We searched for the strain along [010] under uniaxial stress at which the volume per atom of Si3Ge2 (C2/m) equals 20.854 Å³ to within 0.010 Å³. All runs used Tersoff as implemented in LAMMPS 22 Jul 2025. The accessible settings are restricted to -3, -2, -1 and 0 %.

A first calculation at 0 % yielded 21.018 Å³. So far the result is too high. It is known that stretching a crystal usually gives it more volume. The search therefore moves to -2 %. There the value is 20.855 Å³. This lies within the tolerance of the target value. No further runs are needed.